The search seeks, among 10 crystals of space group P2_1/m, one with a minimum direct gap of 3.955 eV to within 0.100 eV, calculating each candidate in turn with r2SCAN+rVV10 in VASP. The crystal structures were relaxed beforehand with r2SCAN+D3(BJ). Known values of mean atomic mass for the candidates are as follows.

```
candidate,mean atomic mass (u)
SbPO4,36.1
ZnSnO2,54.0
SnSeS,76.6
Mo2SeS3,61.2
SbAsO4,43.4
BiSbTe2Se,133.0
CdSnO2,65.8
ZrSe3,82.0
ZrS3,46.9
MgSnO2,43.8
```

Among crystals of space group P2_1/m, a higher mean atomic mass has mostly gone with a smaller minimum direct gap in earlier results. The choice of candidates follows this rule.

The first candidate, CdSnO2, gives a minimum direct gap of 1.164 eV. Too low, so the search turns to a lower mean atomic mass, choosing SbPO4 (36.1 u), which gives 4.963 eV. The last two results, joined by a straight line, point to a mean atomic mass near 44.0 u. Among those left, MgSnO2 at 43.8 u is closest, and it gives 2.591 eV. A straight line through the last two results puts the target at a mean atomic mass of about 39.4 u. Of those left, SbAsO4 comes nearest (43.4 u) and gives 3.941 eV. It is thus the crystal sought, found after four runs.